The question is at which pressure the mean nearest-neighbour distance of VBrCl (Cm) reaches 2.499 Å, within 0.001 Å. We answer it with PBE+D3(BJ) calculations in the unnamed code. Only the settings 0, 0.5, 1, 1.5 and 2 GPa can be used here, so any value in between has to be judged from these runs.

The first run, at 0.5 GPa, gives 2.504 Å. The current value is too high, and pressure usually brings the atoms closer together. This points to 1.5 GPa as the next setting. The run gives 2.493 Å. From a linear estimate through the last two points, the target should be reached at roughly 0.95 GPa. Running at the nearest setting, 1 GPa, gives 2.499 Å. This falls inside the tolerance, so no further runs are needed. In total the search took three runs.